The goal is a crystal with an elastic constant C33 of 139.38 GPa, within 10.00 GPa. The candidates are 16 crystals that contain indium. We compute them one after another with PBEsol in VASP 6.6.1.

Known values of the mean nearest-neighbour distance, from earlier calculations, are listed for each candidate in the table.

| candidate | structure | mean nearest-neighbour distance (Å) |
|---|---|---|
| Sc2Al2InN5 | R-3m | 2.148 |
| In2AsP | P3m1 | 2.572 |
| ScAl2InN4 | P4/mmm | 2.144 |
| AlInS3 | R-3 | 2.423 |
| GaIn4As5 | R3m | 2.579 |
| In3Pd2 | P-3m1 | 2.741 |
| ZnIn2Se4 | P-42m | 2.504 |
| GaIn4Sb2P3 | R3m | 2.576 |
| GaIn2Cu3O6 | P-3m1 | 1.905 |
| LuInO3 | R-3c | 2.067 |
| AlIn4Sb5 | R3m | 2.773 |
| ScInN2 | P-4m2 | 2.110 |
| YScIn2N4 | P3m1 | 2.140 |
| GaIn2N3 | P-3m1 | 2.234 |
| Ga2InN3 | I-4m2 | 1.990 |
| Y2ScInN4 | I-4m2 | 2.309 |

Among crystals that contain indium, those with a larger mean nearest-neighbour distance mostly have a lower elastic constant C33, according to earlier results. The search uses this trend.

We compute GaIn4Sb2P3 first and obtain 107.32 GPa. The value lies below the target, so we move to a smaller mean nearest-neighbour distance. ZnIn2Se4 has 2.504 Å and gives 54.11 GPa. The result for ZnIn2Se4 moved away from the target, against the rule of thumb. The mean nearest-neighbour distance is therefore not the only factor. The search continues. Since the value is below the target, we try Y2ScInN4, with a smaller mean nearest-neighbour distance of 2.309 Å. This gives 324.01 GPa. A linear estimate from the last two results suggests a mean nearest-neighbour distance near 2.442 Å. The closest remaining candidate is AlInS3, with 2.423 Å. Its result is 144.02 GPa. This crystal is therefore the one sought, and the search ends.